Determination of the thickness of a film with (010) faces that yields a prescribed density of states near the Fermi level in MoSi2C3 (Imm2)

For MoSi2C3 (Imm2), the thickness of a film with (010) faces giving a density of states near the Fermi level of 0.35 states/eV per atom within 0.01 states/eV per atom is searched for, using PBE as implemented in SIESTA 5.4.2. The settings considered here are restricted to 4.8, 9.7, 14.5 and 19.3 Å.

The first run, at 14.5 Å, yields 0.38 states/eV per atom. The result exceeds the target. A second run, at 9.7 Å, is needed to establish the direction, and it gives 0.35 states/eV per atom. The result is therefore sufficiently close to the target of 0.35 states/eV per atom, and no further runs were needed.